The question is which share of Zn replaced by Mg brings the band gap of Zn2GeSnN4 (Pc) to 2.15 eV, within 0.05 eV. It is answered by HSE06@PBE calculations carried out with GPAW. Before the calculations, the structures were relaxed using PBE. Runs are available at 0, 25, 50, 75 and 100 % and at no intermediate or further settings.

The first run, at 0 %, gives 1.88 eV.

The first run used a setting at one end of the available range, and the result was too low. Only settings on one side are therefore left, and 25 % was run next. It gave 2.13 eV. The result is within the tolerance, which ends the search. In total, two runs were needed.